# The biaxial strain in the (001) plane at which MgBe3Ge4P8 (C2) reaches the wanted density

The aim was a density of 3.327 g/cm³ for MgBe3Ge4P8 (C2), within 0.005 g/cm³, by adjusting the biaxial strain in the (001) plane. All runs were r2SCAN calculations in VASP 6.6.1. We can run at -2.25, -1.5, -0.75 and 0 %, but not at anything in between or beyond those.

Starting at -2.25 %, I obtained 3.400 g/cm³. So far the value had come out too high. As stretching a crystal usually lowers its density, the sensible next step was -0.75 %, and that run gave 3.327 g/cm³. That falls within the tolerance, so no further runs were needed.